Which pressure gives Ba2ZrTiO6 (P4/mmm) a density of 6.17 g/cm³? The tolerance is 0.03 g/cm³. Runs with PBEsol in VASP 6.6.1 settle this. Each run must use one of the settings 0, 4, 8, 12 and 16 GPa.

A first calculation at 8 GPa yields 6.44 g/cm³. The result up to now is too high. The relevant fact is that pressure raises the density. This points toward 4 GPa. At 4 GPa the value is 6.31 g/cm³.

Drawing a straight line through the last two results gives about -0.3 GPa. The closest setting available is 0 GPa. It yields 6.17 g/cm³. This is close enough to the target. No further runs are needed.

All runs described above appear in the following table. They are given in the order of execution.

| pressure (GPa) | density (g/cm³) |
|---|---|
| 8 | 6.44 |
| 4 | 6.31 |
| 0 | 6.17 |